Among 8 crystals of two elements, we look for an effective electron mass of 0.526 mₑ, within 0.010 mₑ, and run PBE in FLEUR on one candidate at a time. The crystal structures stem from an earlier r2SCAN relaxation. From earlier calculations, the band gap of each candidate is known:

| candidate | band gap (eV) |
|---|---|
| CuI (zinc blende) | 1.176 |
| Be2C (antifluorite) | 1.171 |
| Na2Te (antifluorite) | 2.087 |
| SrO (rock salt) | 3.318 |
| Rb2S (antifluorite) | 2.012 |
| CdTe (zinc blende) | 0.664 |
| Au2S (Pn-3m) | 2.117 |
| LiF (rock salt) | 9.395 |

Among crystals of two elements, a larger band gap mostly goes with a larger effective electron mass, according to earlier results. The search uses this to pick the next candidate.

The first candidate is Na2Te, and its effective electron mass comes out as 0.216 mₑ.

The result falls short of the target. We therefore pick SrO, whose band gap is larger at 3.318 eV, and obtain 0.520 mₑ.

With this result the search finds its crystal and stops after two runs.